The question is which of 9 films with (110) faces has an electron affinity of 0.98 eV, within 0.20 eV. The electron affinity is calculated for one candidate at a time with PBEsol in VASP. Earlier calculations provide the band gap for all candidates. These values are collected below.

| candidate | crystal structure | film | band gap (eV) |
|---|---|---|---|
| CaHF(110) | half-Heusler | 5.7 Å | 3.74 |
| Mg2ZnSnO4(110) | I4mm | 6.5 Å | 1.84 |
| ZnS(110) | zinc blende | 15.2 Å | 2.29 |
| Si4PN3O2(110) | – | 9 Å, P at the surface | 1.91 |
| RbKIBr(110) | P4/mmm | 13.8 Å | 4.05 |
| CsTlICl(110) | P4mm | 10.2 Å | 2.74 |
| SiCO4(110) | C222_1 | 13.3 Å | 2.90 |
| GeO2(110) | rutile | 15.7 Å | 1.42 |
| Cs2PtBr6(110) | Fm-3m | 7.5 Å | 1.63 |

In earlier results for films with (110) faces, the band gap and the electron affinity mostly move in opposite directions, a larger band gap corresponding to a smaller electron affinity. This trend directs the search.

The search begins with Cs2PtBr6(110). Its electron affinity is 4.74 eV. Since the value is too high, the search moves to a larger band gap and takes CaHF(110) (3.74 eV), which yields 0.86 eV. This crystal is therefore the one sought, and the search ends.